One of 12 crystals of space group P4/mmm that contain sulfur with a maximum zone-centre phonon frequency without LO shift of 252.5 cm⁻¹, within a tolerance of 10.0 cm⁻¹, is sought. The candidates are calculated in turn with SevenNet-0, using SevenNet. Values of the bulk modulus are available from earlier calculations for all candidates and are summarised in the following table.

```
candidate  bulk modulus (GPa)
TiSnSO2                116.49
HfSnSO2                129.22
YPbPS                   71.09
GePb3S4                 47.33
TiCdSO2                146.10
K2TaNbS6                67.31
SrSnSO2                104.73
CaYSbS                  52.35
CaYPS                   72.85
BaSnSO2                100.64
Ca2SO                   67.25
CaSnSO2                106.63
```

For crystals of space group P4/mmm that contain sulfur, a higher bulk modulus has mostly been found to go with a higher maximum zone-centre phonon frequency without LO shift in earlier results, and the choice of the next candidate is guided accordingly.

As the first candidate, HfSnSO2 is taken. Its maximum zone-centre phonon frequency without LO shift comes out as 466.0 cm⁻¹. A crystal with a lower bulk modulus is needed because the last value is too high. The choice falls on CaYPS (bulk modulus 72.85 GPa), which gives 259.3 cm⁻¹. Since this value lies within the tolerance, the crystal is identified as the one that was sought, two runs having been made in all.